Which of 13 crystals that contain gallium has a maximum zone-centre phonon frequency without LO shift of 244.9 cm⁻¹, within 20.0 cm⁻¹? To answer this, the maximum zone-centre phonon frequency without LO shift is calculated candidate by candidate at the MACE-MPA-0+D3(BJ) level using MACE. The mean nearest-neighbour distance of each candidate, known from earlier calculations, is listed below.

```
candidate      structure  mean nearest-neighbour distance (Å)
AlGa2InO6             R3                                 1.94
LuYGa2O6           I-42m                                 2.02
Al3GaIn2N6          P31m                                 1.94
Ga3Te2Se              Cm                                 2.51
GaIn3Se4              Pm                                 2.60
Sc3AlGaN5           I4mm                                 2.13
GaCuI4              P2/m                                 2.79
GaSb            wurtzite                                 2.65
YSc3GaN5             R3m                                 2.23
Lu2GaInO6          P-6m2                                 2.06
AlGaCu2Te2Se2         C2                                 2.46
GaIn3Se3S           P3m1                                 2.59
AlGa4As5           I-4m2                                 2.45
```

Among crystals that contain gallium, previous calculations show that a larger mean nearest-neighbour distance generally accompanies a lower maximum zone-centre phonon frequency without LO shift. The selection is informed by this correlation.

The search starts with LuYGa2O6, yielding 763.2 cm⁻¹.

With the value too high, a larger mean nearest-neighbour distance is sought, and GaSb (2.65 Å) is selected. It returns 214.0 cm⁻¹.

A linear estimate from the last two results suggests that the target corresponds to a mean nearest-neighbour distance near 2.61 Å. The nearest remaining candidate is GaIn3Se4, with 2.60 Å, which yields 252.0 cm⁻¹.

The target is reproduced within the tolerance, and this crystal is accordingly selected.